The volume per atom of TiS2 (rutile) as a function of share of Ti replaced by V

In this example, runs with r2SCAN in the unnamed plane-wave code are made at different settings of share of Ti replaced by V until the volume per atom of TiS2 (rutile) lies within 0.1 Å³ of 19.2 Å³. Runs can be carried out at 0, 25, 50, 75 and 100 %, and at no other setting.

A first calculation at 0 % gives 19.6 Å³. An extreme setting was used first, and the value it produced is above the target. Because no setting lies further out, the search proceeds inward to 50 %, which gives 18.5 Å³. The last two results, joined by a straight line, meet the target at about 18 %. At 25 %, the available setting closest to this, the result is 19.2 Å³. This meets the target: at 25 %, the value is 19.2 Å³. The search took three runs.